# Selecting from films with (110) faces by electron affinity

Among 8 films with (110) faces, we seek one with an electron affinity of 4.05 eV ± 0.05 eV, computing candidates in turn with optB88-vdW using SIESTA. Earlier calculations give the band gap of each candidate:

```
candidate      crystal structure                     film  band gap (eV)
CdSnP2(110)                I-42d                    8.3 Å          0.864
Cd3Te2S(110)                   –   14 Å, S at the surface          0.822
Cd3Te2Se(110)                  –  14 Å, Se at the surface          0.956
LiCl(110)              rock salt                    7.2 Å          5.208
SiC(110)             zinc blende          9.2 Å, H-capped          2.199
CdTe(110)                      –  14 Å, Te at the surface          1.128
Si(110)                  diamond         15.4 Å, H-capped          1.019
ZrSnS4(110)                 Imma                   10.3 Å          0.918
```

The choice is guided by earlier results for films with (110) faces: those with a larger band gap mostly have a smaller electron affinity.

We start with LiCl(110), whose electron affinity comes out as 1.57 eV.

The value is too low. CdTe(110), with a smaller band gap (1.128 eV), gives 4.08 eV.

This crystal is the one sought, and the search ends.